# Matching a given minimum direct gap among crystals of space group R-3

Among 10 crystals of space group R-3, the one with a minimum direct gap of 1.944 eV, within 0.200 eV, is sought. Candidates are calculated one after another with r2SCAN, using the unnamed plane-wave code.

Values of formation energy from earlier calculations are available for all candidates and are given below.

| candidate | formation energy (eV/atom) |
|---|---|
| Li2NbSbO6 | -2.30 |
| RbBiF6 | -2.40 |
| RbSbF6 | -2.79 |
| CdSiO3 | -2.21 |
| AlGaSe3 | -0.70 |
| TiZnO3 | -2.66 |
| CdPbO3 | -1.13 |
| NaBiO3 | -1.28 |
| RbAsF6 | -2.66 |
| MgHfF6 | -4.00 |

Among crystals of space group R-3, earlier calculations indicate that those with a higher formation energy generally have a smaller minimum direct gap, and the selection was made on this basis.

RbAsF6 is calculated first and gives 6.646 eV. The value exceeds the target. The next candidate therefore has a higher formation energy: CdPbO3, at -1.13 eV/atom, which gives 0.306 eV. By a straight line through the last two points, the target corresponds to a formation energy of about -1.53 eV/atom. NaBiO3, with -1.28 eV/atom, is the closest of the remaining crystals and gives 1.853 eV. This crystal is therefore the one sought.